I look for the thickness of a film with (010) faces at which the density of states near the Fermi level of LaAu (Cmcm) comes to 1.289 states/eV per atom, within 0.020 states/eV per atom, using vdW-DF in SIESTA 5.4.2. I could only run the calculations at 5.7, 11.4, 17 and 22.7 Å.

The run at 22.7 Å comes first and gives 0.978 states/eV per atom. The first run uses the setting at one end of the range and gives a value that is too low. Only settings on one side remain, so 11.4 Å comes next. It gives 1.120 states/eV per atom.

The last step went the right way but not far enough, so I go on to 5.7 Å. It gives 1.299 states/eV per atom. It meets the target of 1.289 states/eV per atom within the tolerance, so I made no further runs.